Solution: choosing one of the crystals of four elements by its transverse speed of sound

Here I look among 15 crystals of four elements for one with a transverse speed of sound of 0.91 km/s within 0.10 km/s, calculating each candidate in turn with PBE in VASP.

The table below shows the mean nearest-neighbour distance for every candidate, taken from earlier calculations.

```
candidate            mean nearest-neighbour distance (Å)
CsPbI2Cl (Pmmm)                                   3.2875
TiGe2SnO6 (R3m)                                   1.9623
Zn4TeSe2O (P-42m)                                 2.2664
Ba2TiPbO6 (Amm2)                                  2.1384
Zr2SnPbO6 (P4/mmm)                                2.2611
ScAl2GaN4 (Cm)                                    1.9342
Ti2GaCuO6 (R3)                                    1.9183
Mg2Hg2SeS3 (P3m1)                                 2.5268
GaIn2Sb2As (P3m1)                                 2.6960
InCu2BiO4 (P2/m)                                  1.9516
Ga4SbAsP2 (P-42m)                                 2.4599
ScAlInN3 (P-3m1)                                  2.1968
Li4ZnCd3As4 (P-43m)                               2.6723
Ga4SbAsP2 (Pmm2)                                  2.4546
SrTi2PbO6 (I4mm)                                  2.0279
```

Among crystals of four elements, a larger mean nearest-neighbour distance has mostly gone with a lower transverse speed of sound in earlier results, and this guides my choice.

First I calculate Ga4SbAsP2 (Pmm2): 2.95 km/s. To bring the value down I need a larger mean nearest-neighbour distance, so I calculate CsPbI2Cl (3.2875 Å) and find 0.95 km/s. This crystal meets the requirement, and the search ends.